The question is which strain along [111] under uniaxial stress brings the mean nearest-neighbour distance of InSb (zinc blende) to 2.823 Å, within 0.001 Å. Calculations with r2SCAN in the unnamed plane-wave code answer it. The available settings are -1.2, 0, +1.2 and +2.4 %. No others can be run.

The first run, at +1.2 %, gives 2.843 Å. So far the result is too high. Since stretching a crystal usually moves its atoms apart, the next setting is -1.2 %. It gave 2.824 Å. This matches the target within the tolerance. The search ends here.